Consider TiSi (Pnma). Calculations with PBE in VASP 6.6.1 are used to find the strain along [001] under uniaxial stress at which its uniaxial stress equals 2.072 GPa, to within 0.400 GPa. We are restricted to the settings -1.5, -0.75, +0.75 and +1.5 %, and no other runs can be performed.

Our first run is made at −0.75 %, and it gives −2.070 GPa. At this stage the value is too low. It is known that more stretching needs more tensile stress, and so the setting +0.75 % should bring the value closer to the target. The run gives 2.002 GPa. That is close enough to 2.072 GPa to meet the tolerance, and the search is therefore finished.